# Screening crystals of space group Cm for a specified longitudinal speed of sound

Sought: one of 12 crystals of space group Cm with a longitudinal speed of sound of 6.862 km/s, within 0.100 km/s. Candidates are calculated one at a time with PBEsol in the unnamed plane-wave code.

The volume per atom of each candidate, known from earlier calculations, is listed below.

\begin{tabular}{lr}
\hline
candidate & volume per atom (Å³) \\
\hline
Si9Ge2Sn & 21.5 \\
NbGa2SbO8 & 12.5 \\
Mg2ZnHgTe3S & 29.3 \\
ZnAlCuSe3 & 21.7 \\
CaMg3Se4 & 28.0 \\
AlGa3O6 & 10.2 \\
Na4Mg4Sb3P & 29.7 \\
Mg2ZnHgTeS3 & 24.4 \\
Mg3Be2CdTe6 & 29.3 \\
In6SbAs4P & 28.7 \\
In4Te5S & 33.9 \\
Sc2GeSnO7 & 13.3 \\
\hline
\end{tabular}

Among crystals of space group Cm, those with a larger volume per atom have mostly had a lower longitudinal speed of sound in earlier results, and the search uses this.

Starting with AlGa3O6 gives a longitudinal speed of sound of 7.228 km/s. This is too high, so the next candidate has a larger volume per atom: NbGa2SbO8, with 12.5 Å³. It gives 6.844 km/s. This is within the tolerance, and the search stops at this crystal after two runs.